Searching crystals of three elements for a given mean nearest-neighbour distance

The search covers 11 crystals of three elements. Goal: a mean nearest-neighbour distance of 2.2101 Å, within 0.0400 Å. Each candidate is run separately with PBE+U in Quantum ESPRESSO 7.5.

Known in advance, the mean atomic mass of each candidate is listed below:

```
candidate                  mean atomic mass (u)
ZnHgS2 (P3m1)                                83
ZrHfO4 (P-4m2)                               56
ZrGeO4 (P-4m2)                               38
TiSi2O6 (C222)                               22
CdZnS2 (R3m)                                 60
TiSiO4 (F-43m)                               23
BaTiO3 (cubic perovskite)                    47
HfGeO4 (P2/c)                                53
ZrTiO4 (P-4m2)                               34
ScCuTe2 (P3m1)                               91
Zn2TeSe (P-4m2)                              84
```

In earlier results on crystals of three elements, mean atomic masses and mean nearest-neighbour distances mostly rise together: a higher mean atomic mass, a larger mean nearest-neighbour distance. That guides the choice.

Starting with CdZnS2 gives 2.4158 Å. To bring the value down, the next candidate has a lower mean atomic mass: BaTiO3 (47 u). It returns 2.1884 Å. With this result, the crystal sought is identified.